### Adjustment of biaxial strain in the (0001) plane to set the mean nearest-neighbour distance of Ba2TaBiO6 (R-3)

This section determines, by PBEsol calculations in VASP 6.6.1, the biaxial strain in the (0001) plane that brings the mean nearest-neighbour distance of Ba2TaBiO6 (R-3) to 2.174 Å within 0.001 Å. Runs can be performed at -1, 0, +1 and +2 %, and at no other setting.

At -1 % the calculation yields 2.165 Å. Present result: too low. Relevant relation: stretching a crystal usually moves its atoms apart. Next setting: +1 %. Result at +1 %: 2.183 Å. A straight line through the two most recent runs puts the target at roughly 0.0 %. The next run uses 0 %, the closest possible setting, and yields 2.174 Å. With this result the target of 2.174 Å is reached within the tolerance, and the search stops.